Calculations with r2SCAN, carried out in the unnamed code for one candidate after another, are used to find which of 10 bismuth-doped crystals has a maximum gap near the Fermi level of 3.54 eV within 0.09 eV. As a starting point, the change in volume per atom of each candidate is taken from earlier calculations and shown in the table.

```json
[
  {"candidate": "Mg2SiGeN4", "crystal structure": "P2_1", "defect": "Bi-doped, cell of 32 atoms", "change in volume (%)": 4.2},
  {"candidate": "ZrGeO4", "crystal structure": "P4/nbm", "defect": "Bi-doped, cell of 24 atoms", "change in volume (%)": 5.6},
  {"candidate": "YScSi2O7", "crystal structure": "C2", "defect": "Bi-doped, cell of 33 atoms", "change in volume (%)": 4.4},
  {"candidate": "Si5Ge7", "crystal structure": "C2", "defect": "Bi-doped, cell of 36 atoms", "change in volume (%)": 1.9},
  {"candidate": "Mg3Zn2O5", "crystal structure": "I4/mmm", "defect": "Bi-doped, cell of 50 atoms", "change in volume (%)": 5.1},
  {"candidate": "RbGaSbH", "crystal structure": "P3m1", "defect": "Bi-doped, cell of 36 atoms", "change in volume (%)": 0.6},
  {"candidate": "SrSiO3", "crystal structure": "cubic perovskite", "defect": "Bi-doped, cell of 40 atoms", "change in volume (%)": 18.7},
  {"candidate": "SiC", "crystal structure": "R3m", "defect": "Bi-doped, cell of 40 atoms", "change in volume (%)": 3.5},
  {"candidate": "HgZnTe2", "crystal structure": "I-42d", "defect": "Bi-doped, cell of 32 atoms", "change in volume (%)": 0.3},
  {"candidate": "BaScCuSe3", "crystal structure": "Cmcm", "defect": "Bi-doped, cell of 36 atoms", "change in volume (%)": 1.4}
]
```

Earlier results for bismuth-doped crystals show that those with a larger change in volume per atom mostly have a larger maximum gap near the Fermi level. This trend guides the choice of candidates.

We begin with Bi-doped Si5Ge7, which gives 0.69 eV. Being too low, the value points to a larger change in volume per atom. Accordingly, Bi-doped SrSiO3 (18.7 %) is calculated next, giving 3.50 eV. With this result inside the tolerance, the search among the crystals stops here.